### A search among films with (0001) faces that contain tin for a wanted work function

We seek, among 9 films with (0001) faces that contain tin, a crystal with a work function of 4.69 eV. A deviation of 0.03 eV is accepted. Each candidate is calculated separately with PBEsol, using the unnamed code. Each candidate's mean nearest-neighbour distance is available from earlier calculations. These values appear in the table that follows.

```
candidate        crystal structure                     film  mean nearest-neighbour distance (Å)
Ti3Mn3Sn2(0001)                  –   8 Å, Ti at the surface                               2.5266
SnPb3(0001)               P6_3/mmc                   11.3 Å                               3.2801
Hf5Sn6Sb4(0001)                  –  13 Å, Sb at the surface                               2.9358
Ge3Sn2Pb3(0001)                  –  11 Å, Ge at the surface                               2.9592
GaFe6Sn(0001)                    –   8 Å, Ga at the surface                               2.4782
Mn3Sn(0001)                      –   8 Å, Mn at the surface                               2.5143
Cu2Sn3(0001)              P6_3/mmc                    6.3 Å                               2.6389
Mg3Zn3Sn2(0001)                  –  10 Å, Zn at the surface                               2.8672
Mg2PtSn(0001)             P6_3/mmc                   12.6 Å                               2.7090
```

Among films with (0001) faces that contain tin, a larger mean nearest-neighbour distance mostly goes with a smaller work function. We use this to guide the search.

A first calculation, for Ti3Mn3Sn2(0001), gives a work function of 4.37 eV. The value is too low. A smaller mean nearest-neighbour distance is called for, so GaFe6Sn(0001) comes next (2.4782 Å). The result is 4.78 eV. Too high. We move to a larger mean nearest-neighbour distance and select Mn3Sn(0001), with 2.5143 Å. There the value is 4.52 eV. The search ends here without a match. The results so far, together with the rule that guided the search, place the wanted crystal at a mean nearest-neighbour distance between 2.4782 Å and 2.5143 Å. None of the untried candidates lies in that range. The closest result was that of GaFe6Sn(0001), at 4.78 eV.